**A wanted lattice parameter a for HfO2 (P4_2/nmc) by adjusting the share of Hf replaced by W**

At which share of Hf replaced by W does the lattice parameter a of HfO2 (P4_2/nmc) reach 3.5697 Å, within 0.0006 Å? Runs with HSE06 in the unnamed code answer this. The available settings are 0, 6.25, 12.5 and 25 %. No other setting can be run.

First, 0 %: the run gives 3.5764 Å. The search began at the limit of the available settings, and the result there was too high. With only one direction left open, the next run took 6.25 % and returned 3.5713 Å. That moved toward the target without reaching it, so the search goes on to 25 %, which gives 3.5557 Å. With the target between the results at 6.25 % and 25 %, the run at 12.5 % follows and gives 3.5697 Å. Since the result is within the tolerance, the search ends.